# Finding a target effective electron mass among crystals of three elements

There are 10 crystals of three elements to choose from, and the goal is an effective electron mass of 0.54 mₑ within 0.01 mₑ. Candidates are calculated in turn with revPBE+D3(BJ) in VASP 6.6.1.

Here is the band gap of each candidate, taken from earlier calculations:

```
candidate  structure  band gap (eV)
CaZn5O6         P3m1           0.95
Al3Sb2As        Imm2           1.05
Al4AsP3        P-43m           1.25
KBiO2           R-3m           1.02
Al2SbAs          R3m           0.61
SrCa2F6        P-3m1           7.15
Al4As3P        P-43m           1.34
SrCd2F6        P-3m1           3.69
MgSnO2        P2_1/m           1.61
AgBiO2          R-3m           1.01
```

Earlier results for crystals of three elements show that those with a larger band gap mostly have a larger effective electron mass. That guides the choice of the next candidate.

The first candidate is Al4AsP3, with an effective electron mass of 0.30 mₑ. Since the value falls short, a candidate with a larger band gap comes next. That is SrCd2F6 (3.69 eV), which gives 0.53 mₑ. That matches the target within the tolerance, so the search stops with this crystal.